## Finding the biaxial strain in the (100) plane that gives Si2GeO6 (C222) a chosen band gap

The goal is the biaxial strain in the (100) plane at which Si2GeO6 (C222) has a band gap of 4.493 eV, to within 0.020 eV. Each run uses LDA in CP2K. The structures were relaxed beforehand with PBEsol. Calculations can be done for -2, -1, 0, +1 and +2 % and for no other setting.

The first setting tried is +1 %. It yields 4.391 eV. That is too low. One run does not show which way to go, so we try -1 %. This gives 4.577 eV. By a linear estimate, the target lies at about -0.1 %. The closest available setting is 0 %, and it gives 4.500 eV. The target is met at 0 %, with 4.500 eV. That took three runs in total.